# Strain along [100] under uniaxial stress required for a target transverse strain in SiO2 (Ima2)

The aim was a transverse strain of -0.5 % for SiO2 (Ima2), with a tolerance of 0.1 %, reached by varying the strain along [100] under uniaxial stress. All runs were done in VASP at the PBEsol level. Runs were available for -2, -1, +1 and +2 %, and only for these.

At -2 %, the starting point, the result was 0.9 %. The result up to this point was too high, and a crystal that is stretched in one direction usually shrinks across it. The search accordingly moved to -1 %, where the value was 0.5 %. The last step went the right way but not far enough, so +2 %, further on, was run next. It gave -1.0 %. Taking a straight line through the previous two runs, the target lay at about +1.0 %. +1 % was the nearest setting available and gave -0.5 %. The search ended here, since the result was within the tolerance.